Among 9 crystals of space group Pm-3m that contain tellurium, we seek one with a longitudinal speed of sound of 2.764 km/s, allowing a deviation of 0.090 km/s. Each candidate is calculated separately with PET-OMat-S, using UPET.

The known mean atomic masses of the candidates are given in the table that follows.

```
candidate  mean atomic mass (u)
Sn4TeS3                    87.3
Pb4TeS3                   131.6
Ca4Te3Se                   77.8
HgPb3Te4                  166.6
Cd4TeS3                    84.2
Sr4TeSe3                   89.4
Li8TeS3                    23.3
Cd4Te3S                   108.1
Al4TeS3                    41.5
```

Earlier results for crystals of space group Pm-3m that contain tellurium show that those with a higher mean atomic mass mostly have a lower longitudinal speed of sound, and this guided the choice of candidates. Calculating Cd4TeS3 first yields a longitudinal speed of sound of 4.064 km/s. Since the value lies above the target, the search moves to a higher mean atomic mass and takes Pb4TeS3 (131.6 u), which yields 3.263 km/s. The last two results, joined by a straight line, point to a mean atomic mass of about 161.1 u. Since HgPb3Te4 comes nearest among those left, with 166.6 u, it is calculated next and gives 2.732 km/s. That result matches the target of 2.764 km/s, so this crystal is the one that was sought.